Goal: find among 12 crystals of four elements one with a mean nearest-neighbour distance of 2.514 Å within 0.030 Å. Candidates are calculated one after another using r2SCAN in VASP. Already available for all candidates: the mean atomic mass.

```
candidate   structure  mean atomic mass (u)
Al3NiCuRh        Amm2                 51.02
Zn2Pb2Se3S         Pm                101.77
NaY2FeO6          R-3                 35.26
Ta5NbPtIr        Pmm2                173.12
Pb5Te2SeS2       I4mm                143.43
ZrHfSO           P3m1                 79.44
La2ScInO6      P4/mmm                 53.36
CsRbGe2Cl6         Pm                 57.63
TiMoCN            R3m                 42.46
TaBi2SbO8        Immm                 70.72
BaLiTeF        P4/nmm                 72.72
AgCNO             R3m                 37.47
```

The search relies on earlier results for crystals of four elements. In these, the mean nearest-neighbour distance is mostly larger where the mean atomic mass is higher.

First: BaLiTeF. Result: 2.732 Å. The result is above the target. Al3NiCuRh has a lower mean atomic mass (51.02 u) and is tried next. It gives 2.512 Å. This is the crystal that was looked for. The search ends here.